# Locating a target minimum direct gap within crystals of space group C2/c

The search concerns which of 9 crystals of space group C2/c has a minimum direct gap of 3.5 eV to within 0.1 eV. Candidates are evaluated one by one using r2SCAN in GPAW 26.7.0. The geometries used here were obtained from an earlier relaxation with PBE.

The mean atomic mass of each candidate, known beforehand, is listed below.

| candidate | mean atomic mass (u) |
|---|---|
| Cs4SnO4 | 79 |
| ZnP2O6 | 25 |
| MgTiO3 | 24 |
| CdP2O6 | 30 |
| LiTaO3 | 47 |
| Li2ZrO3 | 26 |
| MgP2O6 | 20 |
| CsGaS2 | 67 |
| MgSiO3 | 20 |

For crystals of space group C2/c, it is known from earlier results that the minimum direct gap is mostly smaller where the mean atomic mass is higher. This relation is applied when candidates are chosen.

The first candidate, MgTiO3, yields a minimum direct gap of 4.4 eV. As the result is too high, LiTaO3 is calculated next, its mean atomic mass of 47 u being higher. It yields 4.7 eV. Against the rule of thumb, LiTaO3 gives a value further from the target. The mean atomic mass is therefore not the only relevant factor, and further candidates are examined. A higher mean atomic mass is sought next because the value is too high, and CsGaS2, with a mean atomic mass of 67 u, gives 3.5 eV. The search ends with CsGaS2, whose value of 3.5 eV lies within the tolerance. Three runs were performed in total.